The task is to find the biaxial strain in the (100) plane at which YSc2N3 (P4/mmm) has an in-plane stress of 6.636 GPa, within 0.700 GPa, using PBEsol in VASP 6.6.1. The choice is limited to -1.5, -0.75, +0.75 and +1.5 %, since runs are possible only there.

A first run at −1.5 % yields −6.835 GPa.

So far the result is too low, and more stretching needs more tensile stress. The search therefore continues with +0.75 %, giving 3.185 GPa.

By a straight line through the last two points the target lies at about +1.52 %. The run at +1.5 %, nearest to it, gives 6.225 GPa.

The target is reached at +1.5 %, where the value is 6.225 GPa.